### Screening crystals of space group P3_121 for a target effective electron mass

The task is to find, among 13 crystals of space group P3_121, one whose effective electron mass is 0.398 mₑ, within 0.030 mₑ. I calculate candidates one by one with PBEsol in Quantum ESPRESSO 7.5.

The table below lists the band gap of each candidate from earlier calculations.

| candidate | band gap (eV) |
|---|---|
| InAsO4 | 2.4 |
| B2O3 | 6.4 |
| SiO2 | 5.7 |
| BeCl2 | 6.5 |
| CdF2 | 2.1 |
| BeF2 | 8.3 |
| Se | 0.4 |
| SrLi2SiO4 | 4.7 |
| InPO4 | 3.2 |
| TiO2 | 3.4 |
| ZrO2 | 4.7 |
| BeH2 | 5.1 |
| GeO2 | 3.4 |

Among crystals of space group P3_121, a larger band gap mostly goes with a larger effective electron mass, according to earlier results. That guides which candidate I try.

First comes InPO4. Its effective electron mass is 0.487 mₑ. Since the result lies above the target, I pick InAsO4, whose band gap is smaller at 2.4 eV. It gives 0.371 mₑ. So the answer is InAsO4, with 0.371 mₑ.